Screening films with (110) faces by electron affinity

Which of 9 films with (110) faces has an electron affinity of 2.53 eV, within 0.10 eV? We calculated the electron affinity one candidate at a time with PBEsol in ABINIT. Earlier calculations give the band gap of each candidate, listed below.

| candidate | crystal structure | film | band gap (eV) |
|---|---|---|---|
| RbBr(110) | CsCl type | 8.6 Å | 3.5 |
| Zn5Se3O2(110) | – | 10 Å, O at the surface | 0.4 |
| Zn5Se3S2(110) | – | 10 Å, S at the surface | 1.8 |
| AlP(110) | zinc blende | 11.6 Å | 1.1 |
| Mg3Te2S(110) | – | 12 Å, S at the surface | 0.6 |
| ZnSe(110) | – | 10 Å, Se at the surface | 1.8 |
| NaBr(110) | rock salt | 10.5 Å | 3.6 |
| LiSi2N3(110) | Cmc2_1 | 4.6 Å | 3.3 |
| Zn2SeS(110) | – | 8 Å, S at the surface | 1.9 |

Earlier results for films with (110) faces show that those with a larger band gap mostly have a smaller electron affinity, which guides the choice among these candidates. A first calculation for Zn5Se3O2(110) yields an electron affinity of 4.88 eV. The value is above the target, and the next candidate therefore has a larger band gap. For LiSi2N3(110), with 3.3 eV, the result is 2.01 eV. The result is under the target, so the next choice was Zn2SeS(110), with its smaller band gap of 1.9 eV. It gives 3.93 eV. Taken together, the results so far and the rule guiding the search place the wanted crystal at a band gap between 1.9 eV and 3.3 eV, but none of the remaining untried candidates falls in that range. The closest result was that of LiSi2N3(110), at 2.01 eV, so the search ends here after three runs without a match.